## A target transverse speed of sound among crystals of space group R-3m

Calculations with MACE-MPA-0 in MACE are used to find which of 12 crystals of space group R-3m has a transverse speed of sound of 1.8 km/s. Candidates are taken one by one, and a deviation of up to 0.1 km/s is accepted.

The mean nearest-neighbour distance of each candidate is known from earlier calculations:

```
candidate,mean nearest-neighbour distance (Å)
Hf3Cr2N5,2.1541
Lu2BiSb,3.0588
Zr2Hf3N5,2.2582
Zr7Co6,2.6539
SrPbSe2,3.1357
Ti5SnN8,1.9908
Ga2AsP,2.5836
LaZnPO,2.4307
Ga2Fe3Mo3,2.5347
FePd4,2.6830
MnCuS2,2.2128
Mg6Sb3As,2.7598
```

In crystals of space group R-3m, as earlier results show, the transverse speed of sound mostly falls as the mean nearest-neighbour distance rises: a larger mean nearest-neighbour distance goes with a lower transverse speed of sound. This guides the search.

The first calculation, for MnCuS2, gives 2.6 km/s.

Too high. The search moves to a larger mean nearest-neighbour distance and takes FePd4 (2.6830 Å). Its result is 2.3 km/s.

Since the value is too high, Lu2BiSb is chosen next for its larger mean nearest-neighbour distance, 3.0588 Å. It gives 1.8 km/s.

That settles it: this is the crystal that was looked for.